### Finding the biaxial strain in the (0001) plane at which GaBSbAs (R3m) reaches a target minimum direct gap

At which biaxial strain in the (0001) plane does the minimum direct gap of GaBSbAs (R3m) reach 0.909 eV, within 0.020 eV? This question is answered by calculations with r2SCAN in GPAW. Only the settings 0, +0.8, +1.6 and +2.4 % can be used in the calculations.

We begin at 0 % and obtain 1.121 eV.

An initial value above the target, obtained at the limit of the range, left settings on only one side to try. Next was +1.6 %: 0.903 eV.

The search ends here after two runs: +1.6 % gives 0.903 eV, which meets the target.

An interpolation between the runs places the exact value of 0.909 eV at about +1.556 %.